## Screening films with (110) faces for a target ionisation energy

The search covers 8 films with (110) faces. For each candidate, Quantum ESPRESSO calculates the ionisation energy with PBE. The target is 5.3 eV, with a tolerance of 0.1 eV.

The table below gives the known band gap of each candidate. The values are taken from earlier calculations.

| candidate | crystal structure | film | band gap (eV) |
|---|---|---|---|
| Al3PN2(110) | Cmc2_1 | 5.0 Å | 1.952 |
| SiGeO4(110) | C222_1 | 15.2 Å | 4.122 |
| Ca3BN3(110) | P4/mmm | 10.1 Å | 0.791 |
| AlN(110) | zinc blende | 14.0 Å | 2.648 |
| GeO2(110) | rutile | 9.5 Å | 1.215 |
| GaCuS2(110) | I-42d | 7.6 Å | 1.250 |
| LiZnP(110) | half-Heusler | 18.3 Å | 1.201 |
| SnPb2S3(110) | I4/mmm | 11.9 Å | 1.165 |

Earlier results for films with (110) faces show that those with a larger band gap mostly have a higher ionisation energy. This guides the choice of candidates.

1. LiZnP(110) is calculated first. It gives 4.1 eV.
2. This result is too low. The next candidate therefore has a larger band gap. It is Al3PN2(110), with a band gap of 1.952 eV. Its result is 5.9 eV.
3. The value is too high. GaCuS2(110) is calculated next, because its band gap of 1.250 eV is smaller. The result is 5.3 eV.

This crystal is the one that was looked for. The search ends here.